**Target minimum direct gap of Zr2HfTiO8 (I-42m) and the corresponding biaxial strain in the (001) plane**

The question is at which biaxial strain in the (001) plane the minimum direct gap of Zr2HfTiO8 (I-42m) comes to 3.524 eV, within 0.009 eV. It was answered by calculations with PBEsol using VASP. Only the values 0, +0.75, +1.5 and +2.25 % can be sampled in the calculations.

The search was begun at +2.25 %, where 3.391 eV was obtained. Since the first run, at the outermost setting, gave too low a value, only one direction was left open. Accordingly, +0.75 % was examined next, and 3.499 eV was obtained. Continuing in the same direction, a run was made at 0 %, which yielded 3.543 eV. The search ended without a suitable setting. The target of 3.524 eV lies between the results for the neighbouring settings 0 % and +0.75 %, but neither is within the tolerance. The closer of the two is 0 %, with 3.543 eV, and a straight line between the two results reaches the target at about +0.32 %.